Tuning the density of YAlInN3 (I4mm) by pressure

YAlInN3 (I4mm), density. Want 6.472 g/cm³, within 0.020 g/cm³. Will scan pressure. PET-OMAD-S calculations in UPET 0.3.1. The available settings are 0, 2.5, 5, 7.5 and 10 GPa. Nothing in between can be run.

Run 1, at 0 GPa, gives 6.294 g/cm³. Value too low at this point. Pressure raises the density, so we try 2.5 GPa next. The run gives 6.384 g/cm³.

From a straight line through the last two results: about 4.9 GPa. Nearest setting, 5 GPa, gives 6.471 g/cm³. The result is within the tolerance. The search is finished after three runs.